It is to be determined which of 9 films that contain aluminium reaches an electron affinity of 4.7 eV, with a tolerance of 0.1 eV. The calculations are run one candidate at a time in VASP, with PBE. The crystal structures had been relaxed with PBEsol before these calculations. For reference, band gap is listed below for all candidates, taken from calculations made earlier.

```
candidate          crystal structure                    film  band gap (eV)
AlInSbAs(11-20)                  R3m                   6.5 Å           0.23
AlN(110)                 zinc blende                   4.6 Å           1.60
ScZnAlO4(11-20)                  R3m                   4.9 Å           2.46
AlInAs2(11-20)                   R3m                   6.2 Å           0.38
AlBN2(100)                    Pmn2_1                   9.9 Å           2.86
La2ScAlO6(11-20)                 R-3                   5.6 Å           3.78
Al2GaSb3(11-20)                 P3m1                  10.9 Å           0.47
Li3Al3Br2F10(110)                  –  9 Å, Br at the surface           4.63
ScAl2InN4(11-20)                P3m1                   8.3 Å           1.44
```

Previous calculations on films that contain aluminium mostly show a smaller electron affinity for those with a larger band gap. The search was guided accordingly.

ScZnAlO4(11-20) is calculated first, and its electron affinity comes out as 3.4 eV. Since the value is too low, a smaller band gap is looked for. Al2GaSb3(11-20) (0.47 eV) is chosen and gives 4.2 eV. The result is below the target. AlInSbAs(11-20), whose band gap is smaller (0.23 eV), is calculated next, and 4.7 eV is obtained. The target of 4.7 eV is met within the tolerance, so this crystal is the one that was looked for.